Target for this search: a density of 8.706 g/cm³ for HfMoP2 (Imm2), within 0.005 g/cm³, set by choosing the strain along [001] under uniaxial stress. The runs are done with PBE in VASP. For now, the runs are limited to the settings -2.4, -1.6, -0.8 and 0 %.

A first run at 0 % comes out at 8.647 g/cm³.

At present the value is too low. Physics tells us that stretching a crystal usually lowers its density, so -0.8 % comes next. Its result is 8.678 g/cm³.

From the last two runs, a straight line puts the target at about -1.52 %. Closest to that is -1.6 %, with a result of 8.709 g/cm³.

That is close enough to 8.706 g/cm³, and the search stops after three runs.